The task is to locate the biaxial strain in the (0001) plane at which GaAlN2 (P3m1) reaches a band gap of 2.594 eV, with a tolerance of 0.020 eV. Calculations were done with PBEsol in VASP 6.6.1. Runs are available only at -2, -1, 0, +1 and +2 %.

At 0 %, the starting point, the result is 2.839 eV.

Since the value is too high and the direction is not yet known, a second run was made at +1 %. It gives 2.764 eV.

The trend is right but the step was too small, so +2 % was tried next, giving 2.594 eV.

The result meets the target (2.594 eV) within tolerance. Search complete.

Below is the complete list of runs, kept in the order they were performed.

```
strain (%)  band gap (eV)
0                   2.839
1                   2.764
2                   2.594
```